Choosing among crystals that contain tantalum by their densities

Problem: find a crystal among 14 crystals that contain tantalum with a density of 8.9 g/cm³, within 0.3 g/cm³. Method: calculate the density with RPBE in VASP 6.6.1, candidate by candidate.

Below, each candidate is listed with its mean atomic mass, which is known beforehand.

```
candidate                 mean atomic mass (u)
KTaO3 (cubic perovskite)                    54
Ta2H (C222)                                121
Ta2N (CdI2 type)                           125
TaAs (I4_1md)                              128
TaF3 (ReO3 type)                            59
TaP (I4_1md)                               106
Ta2N (C2/m)                                125
Ta3Cu (I4/mmm)                             152
TaN (P6/mmm)                                97
Ta2N (P1)                                  125
TaN (NiAs type)                             97
TaC (rock salt)                             96
TaSi2 (P6_422)                              79
TaN (rock salt)                             97
```

Among crystals that contain tantalum, a higher mean atomic mass mostly goes with a higher density, according to earlier results. We use this to choose the next candidate.

Our first choice is KTaO3, and its density is 6.7 g/cm³. Too low. A higher mean atomic mass should help, so the next candidate is TaSi2, with a mean atomic mass of 79 u. It gives 8.8 g/cm³. This is the crystal we were looking for, so the search ends here.